We have 13 crystals of space group P6_3/mmc and want one whose density is 8.76 g/cm³, give or take 0.30 g/cm³. The density is calculated with SevenNet at the SevenNet-l3i5 level, one crystal at a time. For every candidate we already know the mean atomic mass, as shown in the following table.

| candidate | mean atomic mass (u) |
|---|---|
| PdPt2 | 165.5 |
| Hf2S | 129.7 |
| ScInO3 | 41.6 |
| Co2Si | 48.7 |
| CoPdSi | 64.5 |
| Zn2AlInO5 | 39.2 |
| MnPtGe | 107.5 |
| Zr2InC | 77.3 |
| SiO2 | 20.0 |
| TiFe2 | 53.2 |
| YGaPt2 | 137.2 |
| HgBiO2 | 110.4 |
| Ta3AlC2 | 99.0 |

We can use earlier results for crystals of space group P6_3/mmc here: those with a higher mean atomic mass mostly have a higher density, so this guides the choice.

Our first calculation is for PdPt2, and it gives 17.26 g/cm³.

The result is above the target, so the next candidate should have a lower mean atomic mass. We choose CoPdSi, with 64.5 u, and get 8.61 g/cm³.

This is within the tolerance, so this crystal is the one we were looking for.